**The density of crystals that contain tungsten and the choice of one crystal to match a target**

We searched among 14 crystals that contain tungsten for one with a density of 6.24 g/cm³, within 0.30 g/cm³, calculating the density of one candidate at a time with rVV10 in VASP.

The known mean atomic mass of each candidate is given below.

\begin{tabular}{lr}
\hline
candidate & mean atomic mass (u) \\
\hline
WSe2 (P6\_3/mmc) & 114 \\
CuIrWMo (Pmm2) & 134 \\
W3MoSe8 (P-6m2) & 107 \\
W2Te3Se (Cm) & 138 \\
IrWO5 (I4mm) & 65 \\
WMo3Te6Se2 (P3m1) & 116 \\
W3SnSe4S4 (P-6m2) & 93 \\
WMoS4 (P-3m1) & 68 \\
W4Te7Se (P3m1) & 142 \\
WO3 (ReO3 type) & 58 \\
WMoSe2S2 (P3m1) & 84 \\
W3MoS8 (P-6m2) & 75 \\
W4Te5S3 (Cm) & 122 \\
ReW2 (Fmmm) & 185 \\
\hline
\end{tabular}

For crystals that contain tungsten, earlier results indicated that a higher mean atomic mass mostly went with a higher density. We used this to choose among the candidates.

We began with W3SnSe4S4 and obtained 7.28 g/cm³.

Since the last result was too high, a candidate with a lower mean atomic mass was taken. For WMoSe2S2 (84 u), 6.96 g/cm³ was obtained.

According to a straight line through the two latest points, the target corresponded to a mean atomic mass near 64 u. We chose IrWO5, whose mean atomic mass of 65 u came closest, and obtained 6.12 g/cm³.

This crystal met the target within the tolerance, and the search ended after three runs.